## Matching a target Fermi velocity within crystals that contain copper

Calculations with rSCAN in VASP 6.6.1 are used, one candidate at a time, to find which of 11 crystals that contain copper reaches a Fermi velocity of 10.273 ×10⁵ m/s, allowing 0.300 ×10⁵ m/s. Before these calculations, each structure was relaxed with PBE.

The mean atomic mass of every candidate is already known and is listed below.

```
candidate  structure  mean atomic mass (u)
CoCu3          P-6m2                  62.4
CaCuSO          Pmmm                  37.9
GaCuO2          P3m1                  41.3
CuAgPtSn       F-43m                 121.3
NiCuRh          I4mm                  75.0
CuAuPtSn       F-43m                 143.6
InCuPtSn       F-43m                 123.0
ZrCu       CsCl type                  77.4
CoCu            R-3m                  61.2
InCu          P4/mmm                  89.2
CuPdPtSn       F-43m                 120.9
```

Earlier results for crystals that contain copper point to a tendency for the Fermi velocity to be higher when the mean atomic mass is higher, and the search makes use of this.

The search opens with CoCu3, for which the result is 5.539 ×10⁵ m/s. Since the result lies below the target, the next candidate should have a higher mean atomic mass. The crystal CuPdPtSn, with 120.9 u, gives 9.081 ×10⁵ m/s. By a linear estimate from the last two results, the target corresponds to a mean atomic mass near 140.6 u. The closest remaining candidate is CuAuPtSn (143.6 u), which yields 10.025 ×10⁵ m/s. This meets the target of 10.273 ×10⁵ m/s within the tolerance, so this crystal is the match, after three runs.